# Searching crystals of space group Fm-3m that contain silver for a target mean nearest-neighbour distance

Using PET-OMAD-S in UPET, I calculate the mean nearest-neighbour distance of 10 crystals of space group Fm-3m that contain silver one at a time until one gives 2.752 Å within 0.010 Å.

For all candidates, the mean atomic mass is known in advance:

```
candidate   mean atomic mass (u)
LiAg3                         83
Cs2AgSbBr6                    97
Nb3Ag                         97
Rb2InAgBr6                    87
Cs2AgAsBr6                    93
Cs2YAgBr6                     94
Li3Ag                         32
Cs2InAgBr6                    97
Cs2AgBiBr6                   106
LaAg3                        116
```

My choice was guided by earlier results for crystals of space group Fm-3m that contain silver. In these, a higher mean atomic mass mostly comes with a larger mean nearest-neighbour distance.

The first candidate is Cs2InAgBr6, with a mean nearest-neighbour distance of 2.935 Å. Too high, so next comes LiAg3 with a lower mean atomic mass of 83 u, giving 2.757 Å. So this crystal is the one I was looking for, found after two runs.